## A target Young's modulus among crystals that contain zinc

Target: a Young's modulus of 22 GPa, within 3 GPa. Candidates: 12 crystals that contain zinc. Each is calculated in turn with PBE+D3(BJ) in the unnamed plane-wave code.

Each candidate's volume per atom is already known from earlier calculations, as listed below.

```
candidate           volume per atom (Å³)
ZnBeTeSe (Pmm2)                     22.2
ZnO (zinc blende)                   12.0
ZnSnSe2 (R3m)                       26.8
ZnSnO2 (Pm)                         16.5
ZnO (wurtzite)                      12.1
Mg2ZnSi3N6 (Cm)                     10.7
ZnCl2 (R-3m)                        21.4
Zn2NCl (R3m)                        16.5
ZnCd3Se4 (I-42m)                    23.4
ZnCd3Br2Cl6 (P3m1)                  25.1
MgZnCl4 (C2/m)                      21.8
ZnH2O2 (P-3m1)                       8.2
```

Earlier results for crystals that contain zinc suggest that a larger volume per atom usually comes with a lower Young's modulus. The search uses this.

The search starts with ZnCd3Se4, which gives 40 GPa.

The result exceeds the target, so a crystal with a larger volume per atom follows. ZnCd3Br2Cl6, with 25.1 Å³, gives 23 GPa.

That matches 22 GPa within the tolerance. The search stops after two runs.